### What pressure gives NaCl (rock salt) the minimum direct gap we want?

We want the pressure at which NaCl (rock salt) has a minimum direct gap of 5.709 eV, to within 0.050 eV, and we find it with PBE calculations in CP2K. Runs are possible at 0, 2, 4, 6 and 8 GPa, and at no other settings.

The search opens at 4 GPa, with a result of 5.486 eV. The value is below the target, and it is not yet clear which way the setting should change. At 2 GPa the result is 5.250 eV. The linear estimate from the last two runs is about 5.9 GPa. The nearest setting to that is 6 GPa, and the run there gives 5.694 eV. This is close enough to the target of 5.709 eV, and the search stops.